Which biaxial strain in the (100) plane gives In2SiGeO7 (Cm) a strain normal to the plane of 1.4 %, within 0.1 %? We answer this with MACE-MPA-0 calculations in MACE. Here the calculation accepts only a few settings, namely -1.5, -0.75, +0.75 and +1.5 %.

The first run, at +0.75 %, gives -0.7 %.

So far the result is too low. We know that a crystal that is stretched in a plane usually gets thinner across it. This points us to -0.75 %, and the run there gives 0.7 %.

We fit a straight line to the last two runs and read off about -1.50 %. The run at -1.5 %, nearest to that, gives 1.4 %.

This result meets the target within the tolerance, and the search ends.